Which of 8 crystals that contain tin has a maximum zone-centre phonon frequency without LO shift of 162.84 cm⁻¹, within 20.00 cm⁻¹? Candidates are calculated one after another with SevenNet-l3i5 in SevenNet 0.13.0. From previous calculations, the volume per atom is available for each candidate. These values are given below.

```
candidate   structure  volume per atom (Å³)
TaInSn2O6      P4/mmm                  14.1
SrSnF4           R-3m                  16.8
Si2GeSnC2        P3m1                  15.6
Ba2MnSnO6      P4/mmm                  13.8
CaZrCu2Sn2        R3m                  21.6
Sr2SnPbO6      P4/mmm                  14.9
Na2InSn         F-43m                  27.3
ZrSnPb2O6         R3m                  14.8
```

Among crystals that contain tin, a larger volume per atom has mostly been found together with a lower maximum zone-centre phonon frequency without LO shift in earlier calculations, and the search is guided accordingly.

First, SrSnF4 is calculated. Its maximum zone-centre phonon frequency without LO shift is 281.25 cm⁻¹. This is too high, so a crystal with a larger volume per atom is taken next: CaZrCu2Sn2, with 21.6 Å³. It gives 206.54 cm⁻¹. The result is too high. Na2InSn, whose volume per atom is larger at 27.3 Å³, follows and gives 134.64 cm⁻¹. For the target of 162.84 cm⁻¹, the search was concluded without a result. It is inferred from the computed values and the search rule that a volume per atom between 21.6 Å³ and 27.3 Å³ would be needed. No untried candidate is found in that window. The closest computed value, 134.64 cm⁻¹, belongs to Na2InSn.